This search goes through 13 crystals that contain sulfur, one at a time, until one shows a minimum direct gap of 0.382 eV within 0.050 eV. Method: PBE in GPAW 26.7.0.

Earlier calculations give the formation energy of every candidate:

```
candidate	structure	formation energy (eV/atom)
Ba2ZnS3	P-6	-1.3900
HgPbSeS	P3m1	-0.2972
Ba3ZnP2S	P4/mmm	-1.2247
BaSeS	Cc	-1.4038
Pb6Se5S	P2/m	-0.5568
Y2Se2S	P-6m2	-1.7388
CdBi2S4	I-42d	-0.3946
CdSiGe2S5	Cm	-0.2781
Mg2TeS	R-3m	-1.0506
GePb3S4	P4/mmm	-0.4229
OsSnS	Pmn2_1	-0.1501
CaTiSO2	P4/mmm	-2.4420
RbK3SeS4	R3m	-0.6911
```

Earlier results for crystals that contain sulfur show that those with a higher formation energy mostly have a smaller minimum direct gap. This guides the choice. The first candidate is HgPbSeS. Its minimum direct gap comes out as 0.286 eV. That is below the target, so the next candidate should have a lower formation energy: GePb3S4, whose formation energy is -0.4229 eV/atom. It gives 0.219 eV. Contrary to the rule of thumb, GePb3S4 moved away from the target, so the formation energy is not all that matters. The search continues. Since the value is too low, RbK3SeS4 is tried next for its lower formation energy of -0.6911 eV/atom. It gives 1.382 eV. Since the value is too high, Pb6Se5S is tried next for its higher formation energy of -0.5568 eV/atom. It gives 0.368 eV. Found after four runs: this crystal is within the tolerance of the target value.